This search looks for the strain along [110] under uniaxial stress that brings the transverse strain of BeO (P4_2/mnm) to −0.161 %, with a tolerance of 0.040 %, using HSE06 calculations run in the unnamed plane-wave code. Only the settings -2, -1, +1 and +2 % were available for the runs.

A first calculation at −1 % gives a value of 0.188 %. With the value too high, the choice of the next setting follows from the fact that a crystal that is stretched in one direction usually shrinks across it. Accordingly, +1 % is tried next, and it yields −0.181 %. The search is therefore complete after two runs. If the runs are interpolated, −0.161 % itself corresponds to roughly +0.89 %.